## Selection from crystals of space group P-6m2 by mean nearest-neighbour distance

The mean nearest-neighbour distance is calculated with rVV10 in Quantum ESPRESSO for one candidate at a time, until one of 11 crystals of space group P-6m2 gives 2.7797 Å within 0.0300 Å. The following table gives the mean atomic mass of each candidate, known in advance.

```
candidate  mean atomic mass (u)
AlBN2                        16
AlBAs2                       47
AlBP2                        25
AlBSb2                       70
BN                           12
Ga2PN                        46
BP                           21
Al2B2P3N                     23
W3MoTe8                     139
Al2B2AsN3                    24
SiGe2C                       46
```

For crystals of space group P-6m2, earlier calculations indicate that the mean nearest-neighbour distance is mostly larger where the mean atomic mass is higher. Candidates are selected with this in mind.

First, Al2B2AsN3 is calculated. Its mean nearest-neighbour distance is 1.9162 Å. This is too low, so a crystal with a higher mean atomic mass is taken next: W3MoTe8, with 139 u. It gives 2.7764 Å. The search among the crystals ends here, since this one fulfils the condition.